At which biaxial strain in the (100) plane does the band gap of Ta2O5 (Pmmn) reach 2.146 eV, within 0.009 eV? We answered this with calculations using PBEsol in Quantum ESPRESSO 7.5. Calculations are available only at -0.5, 0, +0.5 and +1 %, so the answer is limited to these settings.

At +1 %, the starting point, the result is 2.338 eV.

With the first run at an extreme setting giving too high a value, there was only one way to go, and 0 % was run next, giving 2.169 eV.

The change was in the right direction but too small, and the next run, at -0.5 %, goes further. It gives 2.147 eV.

This is within the tolerance, which ends the search after three runs.